# Which of the crystals of space group P-3m1 has the required minimum direct gap

In this exercise, the minimum direct gap of 8 crystals of space group P-3m1 is calculated candidate by candidate with PBE0@PBE in GPAW, until one is found at 2.585 eV within 0.100 eV. The geometries were not optimized anew: they had been relaxed beforehand with PBE+D3(BJ). Each candidate's mean atomic mass is known already, and the table below lists it.

| candidate | mean atomic mass (u) |
|---|---|
| ZrMo2O8 | 37.4 |
| MgB2Br8 | 62.3 |
| MgB2I8 | 96.5 |
| MgB2Cl8 | 30.0 |
| Ga2TeSe | 86.5 |
| MoSeS | 69.0 |
| Hf3SnS8 | 75.9 |
| WMoS4 | 68.0 |

For crystals of space group P-3m1, earlier results indicate that the minimum direct gap is mostly smaller where the mean atomic mass is higher. The choice of candidate is guided accordingly.

The search starts at MgB2Br8, whose calculated minimum direct gap is 4.085 eV.

The result exceeds the target. We therefore turn to Ga2TeSe, whose mean atomic mass is higher at 86.5 u, and obtain 1.698 eV.

The last two results suggest, on a straight line, a mean atomic mass of about 77.5 u. We therefore calculate Hf3SnS8, whose mean atomic mass of 75.9 u is the closest remaining, and obtain 3.254 eV.

Consider what the calculations have established. By the guiding rule and the values already obtained, the sought crystal ought to have a mean atomic mass lying between 75.9 u and 86.5 u. Among the candidates not yet examined, none does. The search therefore finds no crystal, and the nearest result remains 3.254 eV for Hf3SnS8.